### A search among crystals that contain oxygen for a given band gap

We look for a crystal among 10 crystals that contain oxygen whose band gap is 2.81 eV, to within 0.10 eV. Each candidate is calculated in turn with PBE, using GPAW.

Previous calculations have established the formation energy of each candidate. These values are collected here.

```
candidate    structure  formation energy (eV/atom)
LaTi2SbO6           R3                      −2.553
Mg4ScNbO8          I-4                      −2.728
V2O3              R-3c                      −2.229
Mg5CdO6           C2/m                      −2.360
BaSr3Zr4O12         Pm                      −3.291
Zn4B3SbO10          Cm                      −1.744
KBiO2             R-3m                      −1.271
ZrHf2GeO8        P-42m                      −2.989
ZrZnO3             R3c                      −2.554
In2CO           P4/mmm                       0.040
```

For crystals that contain oxygen, previous results indicate that the band gap is mostly smaller where the formation energy is higher. This trend is used to choose candidates.

The first candidate is BaSr3Zr4O12, and its band gap comes out as 3.55 eV. The result lies above the target. We therefore move to a higher formation energy and calculate ZrHf2GeO8 (−2.989 eV/atom), which yields 3.90 eV. Contrary to the rule of thumb, ZrHf2GeO8 lies further from the target than before. So the formation energy does not decide alone, and we go on. Since the value is too high, the next candidate is Mg5CdO6, with a higher formation energy of −2.360 eV/atom. Its result is 2.84 eV. This crystal therefore meets the requirement, which completes the search.